To find the biaxial strain in the (0001) plane for which the volume per atom of RhRu5 (P-3m1) is 13.26 Å³ (within 0.04 Å³), I ran a series of r2SCAN+rVV10 calculations in VASP. Only -2.4, -1.2, 0, +1.2 and +2.4 % can be used as settings.

At 0 %, the first calculation yields 13.46 Å³. The value so far is too high. Since stretching a crystal usually gives it more volume, I moved to −2.4 %, which gave 13.02 Å³. Drawing a straight line through the two most recent results puts the target at roughly −1.1 %. The nearest setting I can use is −1.2 %. It gives 13.24 Å³. This falls within the tolerance, which ends the search after three runs.

For reference, all of these runs are collected in the following table in the order I made them.

```
strain (%)  volume per atom (Å³)
0                          13.46
−2.4                       13.02
−1.2                       13.24
```